Search over pressure for the lattice parameter c of Hf (hcp)

Calculations with PBEsol in VASP determine the pressure at which the lattice parameter c of Hf (hcp) comes to 4.9482 Å, within 0.0030 Å. Runs are available only at 0, 1.5, 3, 4.5 and 6 GPa.

The search starts at 0 GPa, which gives 4.9926 Å. So far the value was too high. The next setting, 1.5 GPa, lies on the side indicated by the fact that pressure usually shortens the lattice parameters. Its result was 4.9748 Å. The direction was correct, the step too short. A run at 3 GPa gives 4.9578 Å. A straight line through the last two runs reaches the target at about 3.8 GPa. The nearest available setting, 4.5 GPa, gives 4.9415 Å. Settings 3 GPa and 4.5 GPa are next to each other and their results enclose the target of 4.9482 Å. Neither is close enough. The closer of the two is 4.5 GPa, at 4.9415 Å. On a straight line between them, the target lies near 3.9 GPa.